### Matching a set volume per atom within a group of crystals of space group P4/mbm

Search over 13 crystals of space group P4/mbm for a volume per atom of 9.7 Å³ within 0.4 Å³. Method: r2SCAN in the unnamed plane-wave code, one candidate per run. Known mean atomic mass of each candidate:

| candidate | mean atomic mass (u) |
|---|---|
| Sr2ZrSnO6 | 48.12 |
| Hf3Si2 | 118.33 |
| LuB2C2 | 44.12 |
| Ta3B2 | 112.89 |
| Hf3Ge2 | 136.15 |
| Nb3C2 | 60.55 |
| SrHfO3 | 62.82 |
| Nb3B2 | 60.07 |
| V3B2 | 34.89 |
| Hf3C2 | 111.90 |
| Hf2TaSi2 | 118.82 |
| Hf3Ga2 | 134.98 |
| YB2C2 | 26.91 |

Guide: for crystals of space group P4/mbm, earlier results show a larger volume per atom mostly where the mean atomic mass is higher. The first run, for Hf3Ge2, gives 18.7 Å³. Too high, hence V3B2, with mean atomic mass 34.89 u, which is lower. It gives 9.8 Å³. This is the crystal sought. The search took two runs.